## Electron affinity as a criterion for choosing among films that contain oxygen

Among 10 films that contain oxygen, one is sought whose electron affinity equals 4.2 eV to within 0.1 eV. Candidates are calculated in turn with PBE, using SIESTA.

Listed below is the mean nearest-neighbour distance of each candidate, as found in earlier calculations.

```
candidate	crystal structure	film	mean nearest-neighbour distance (Å)
YScO3(11-20)	P3m1	7.1 Å	2.07
HfTiO4(100)	P-42_1m	9.5 Å	1.90
HfO2(001)	I4_1/amd	10.6 Å	2.07
ZnO(10-10)	wurtzite	5.7 Å	1.91
Ba2SnO4(001)	I4/mmm	6.6 Å	2.32
SiO2(110)	–	12 Å, O at the surface	1.74
Sc2BiBrO4(101)	P4/mmm	7.2 Å	2.12
TiO2(001)	P4_2/mnm	8.9 Å	1.81
TaAlO4(001)	C2/m	18.6 Å	1.88
ZrO2(110)	I4_1/amd	4.2 Å	1.98
```

For films that contain oxygen, previous results indicate that the electron affinity is mostly smaller where the mean nearest-neighbour distance is larger. The choice of the next candidate is based on this trend.

TaAlO4(001) is calculated first and gives 3.1 eV. The value lies below the target. The search therefore turns to SiO2(110), whose mean nearest-neighbour distance of 1.74 Å is smaller, and obtains 4.2 eV. Its value lies within the tolerance, and this crystal is accordingly the one that was sought. The search required two runs.